### Formation energy among crystals of space group R32

Among 11 crystals of space group R32, one is sought whose formation energy equals -1.93 eV/atom, to within 0.09 eV/atom. Candidates are calculated one after another with PBE, using VASP 6.6.1. For each candidate the volume per atom is known from prior calculations, as set out below.

```
candidate   volume per atom (Å³)
BaSc2B2O7                 18.078
RbCd2BO3F2                21.728
Sc2PbB2O7                 17.182
LaIn3B4O12                11.945
In4Se3S3                  24.827
Au5Sn                     18.897
Sc2PbB2S7                 30.192
GaInO3                    11.651
SrZrFe2O6                 11.766
Sc2PbB2Se7                34.623
Ti2NbPbO6                 11.992
```

Earlier results for crystals of space group R32 show that those with a larger volume per atom mostly have a higher formation energy, and this tendency guides the choice of candidates.

The search begins with Sc2PbB2S7, for which the calculation gives -0.87 eV/atom.

Because this value is above the target, the next calculation concerns RbCd2BO3F2, whose volume per atom is smaller, at 21.728 Å³. It returns -1.96 eV/atom.

The value lies within the tolerance of the target, and the crystal sought has been identified after two runs.